Worked example: finding the thickness of a film with (100) faces at which NbGa3 (I4/mmm) reaches a chosen density of states near the Fermi level

Here is a search problem. For NbGa3 (I4/mmm), at which thickness of a film with (100) faces does the density of states near the Fermi level come to 0.72 states/eV per atom within 0.02 states/eV per atom? The runs use PBEsol in VASP. The available settings are limited to 3.8, 5.7, 7.5 and 9.4 Å.

At 9.4 Å, the first calculation gives 0.47 states/eV per atom.

We began at one end of the range and got a value below the target. The search can only continue in one direction now. Trying 5.7 Å gives 0.73 states/eV per atom. This meets the target of 0.72 states/eV per atom within the tolerance, which took two runs in all.